A wanted band gap among crystals of space group Pmn2_1

Which of 14 crystals of space group Pmn2_1 has a band gap of 2.38 eV, within 0.20 eV? Candidates are calculated one by one with mBJ in VASP. Geometries were taken from PBE relaxations done before these calculations. The mean atomic mass is already known for every candidate:

```
candidate  mean atomic mass (u)
GaBAs2                    57.59
Mg3AlBS6                  27.55
MgZn3O4                   35.56
In2SeS                    85.17
Ga2SeS                    62.62
GaAlAs2                   61.64
GeSnO4                    42.56
Al2SeS                    41.25
GaInSb2                  107.02
BaSrZr2O6                 50.34
ZrTiO4                    33.85
RuSbAs                    99.25
ZnBeO2                    26.60
GaAlN2                    31.18
```

Earlier results for crystals of space group Pmn2_1 show that a higher mean atomic mass mostly goes with a smaller band gap. This guides the choice.

A first run on In2SeS returns a band gap of 1.90 eV. Below target, so Ga2SeS is chosen for its lower mean atomic mass of 62.62 u. It yields 2.20 eV. The search ends here, after two runs. This crystal is the one sought.